Here, 9 crystals that contain zirconium are candidates. One of them should have a mean nearest-neighbour distance of 2.5673 Å, within 0.0200 Å. The candidates are calculated one by one with PBE, using VASP.

The mean atomic mass is already known for each candidate. It is listed below.

| candidate | structure | mean atomic mass (u) |
|---|---|---|
| ZrHfSi2O8 | I-4m2 | 37.82 |
| BaZrSnPbO6 | F-43m | 65.05 |
| Zr2HfC3 | P-3m1 | 66.16 |
| MgScZr6Si8 | C2 | 52.58 |
| ZrTiSiGe | Pm | 59.95 |
| ZrHfS4 | Imma | 66.33 |
| ZrSi5Ge2C4 | Pmm2 | 35.41 |
| ZrPtSi2 | Pmn2_1 | 85.62 |
| ZrNb | R-3m | 92.06 |

Earlier results for crystals that contain zirconium show that those with a higher mean atomic mass mostly have a larger mean nearest-neighbour distance. This is used to guide the choice.

The first candidate is BaZrSnPbO6. Its mean nearest-neighbour distance comes out as 2.2599 Å.

The value is too low. The next candidate, ZrNb, has a higher mean atomic mass (92.06 u). For it, 3.0790 Å is obtained.

Too high a value is found. Next comes ZrHfS4, whose mean atomic mass is lower, at 66.33 u. The result is 2.5574 Å.

The crystal sought has therefore been found.